## Crystals of space group Cm screened for a target volume per atom

The aim is to identify, among 14 crystals of space group Cm, one whose volume per atom equals 12.45 Å³ within 0.70 Å³. Each candidate is calculated separately in VASP using PBE. Each candidate is listed below with its previously known mean atomic mass.

| candidate | mean atomic mass (u) |
|---|---|
| Al3Ga3P5N | 38.25 |
| Ga6PN5 | 43.28 |
| MnSiCO | 27.76 |
| Si4C | 24.87 |
| Zn4CdTe2Se2S | 81.91 |
| Na3Li2Ag3Se4 | 60.20 |
| Y3ScO6 | 40.77 |
| Ni3Au2Sb2 | 116.22 |
| Al3GaInAs3P2 | 55.22 |
| AlGaIn2N4 | 47.80 |
| Cd4HgTe3S2 | 109.71 |
| YGaIn2N4 | 55.54 |
| BaMgI2F2 | 75.57 |
| Si3C2 | 21.66 |

Earlier results for crystals of space group Cm show that those with a higher mean atomic mass mostly have a larger volume per atom. This trend guides the choice of the next candidate.

1. BaMgI2F2 is taken as the starting candidate, and its volume per atom is found to be 28.66 Å³.
2. That is too high, so the next candidate has a lower mean atomic mass: Si3C2, at 21.66 u. It gives 11.97 Å³.

With this result inside the tolerance, the crystal sought has been found after two runs.